Among 10 crystals of three elements, we want one whose formation energy comes to -0.38 eV/atom, within 0.04 eV/atom. Calculations run one candidate at a time with r2SCAN in VASP 6.6.1.

The table below lists the volume per atom for each candidate, taken from earlier calculations.

| candidate | structure | volume per atom (Å³) |
|---|---|---|
| ZrHf4C5 | Immm | 12.57 |
| Al2NiMo | Heusler | 13.43 |
| Al4Ga3P7 | R3m | 20.39 |
| CeCu2Si2 | I4/mmm | 16.12 |
| ZrHfN2 | C2/m | 11.78 |
| Hf2AlPt | Pmmm | 18.04 |
| Nb5C2N3 | C2/m | 10.97 |
| SrAg2Ge2 | I4/mmm | 21.51 |
| TiRu2W | P4/mmm | 14.60 |
| AgSbS2 | Pnma | 23.82 |

Earlier results for crystals of three elements show that those with a larger volume per atom mostly have a higher formation energy, which helps choose where to look next. First up is CeCu2Si2, with a formation energy of -0.59 eV/atom. That is too low, so a crystal with a larger volume per atom is next: Al4Ga3P7, whose volume per atom is 20.39 Å³. It gives -0.65 eV/atom. The step to Al4Ga3P7 went against expectations and away from the target. The volume per atom alone does not decide the outcome, and we continue from here. Since the value lies below the target, I choose a crystal with a larger volume per atom. This is SrAg2Ge2 (21.51 Å³), which gives -0.37 eV/atom. This is the crystal we were looking for, so the search stops here.